Task: find the share of Sb replaced by As at which the volume per atom of AlGa2In2Sb5 (Cm) reaches 32.08 Å³, within 0.30 Å³. Calculations with MACE-MPA-0 in MACE 0.3.16 answer this. At 0, 40, 60, 80 and 100 % a run is possible, and at no other setting.

Starting at 100 % yields 25.91 Å³. Run one took an extreme setting and fell short. Settings on one side are all that is left. Trying 80 % gives 27.06 Å³. The last step went the right way but not far enough. Next comes 60 %, further on. It gives 28.24 Å³.

Going the same way, the search continues at 40 %. Result: 29.65 Å³. The last two results, joined by a straight line, point to about 6 %. At 0 %, the closest setting, the value is 32.16 Å³. Close enough to 32.08 Å³. The search stops after five runs.